From a set of 10 single layers that contain selenium, a crystal with an electron affinity of 5.22 eV, allowing a deviation of 0.05 eV, is to be found. Each candidate is calculated individually in GPAW at the r2SCAN+D3(BJ) level. These calculations were performed on structures that had already been relaxed at the PBE+D3(BJ) level.

For each candidate, the band gap obtained in earlier calculations is shown below.

| candidate | band gap (eV) |
|---|---|
| GaSe | 2.5 |
| Bi2Te2Se | 1.2 |
| Bi2Se3 | 1.3 |
| HgSnSe2 | 1.6 |
| Bi2TeSe2 | 1.5 |
| GeSn2Se6 | 0.6 |
| Al2SeS | 2.4 |
| SnSe2 | 1.1 |
| BiSbTeSe2 | 1.2 |
| InSe | 2.0 |

Earlier results for single layers that contain selenium show that those with a larger band gap mostly have a smaller electron affinity. This is used to guide the choice of candidates. The first candidate is InSe, for which an electron affinity of 4.25 eV is obtained. A smaller band gap is sought in the next candidate because the last result lies below the target. This leads to Bi2Te2Se, with 1.2 eV, which gives 4.39 eV. This result is below the target, so a crystal with a smaller band gap is taken next: GeSn2Se6, whose band gap is 0.6 eV. It gives 5.49 eV. The last result exceeds the target. A candidate with a larger band gap is therefore calculated: SnSe2 (1.1 eV), which yields 5.24 eV. This crystal is therefore accepted as the one looked for, and the search is concluded.